Worked exercise: using LDA in CP2K, determine the biaxial strain in the (0001) plane for which the volume per atom of Sc4AlN5 (R-3m) equals 10.489 Å³ to within 0.020 Å³. We are restricted to the settings 0, +1, +2 and +3 %, since runs are possible at these and at no others.

The first run, at 0 %, gives 10.322 Å³. As the current value is too low and stretching a crystal usually gives it more volume, the search moves to +1 %. This gives 10.485 Å³. We are within the tolerance, so the search is complete.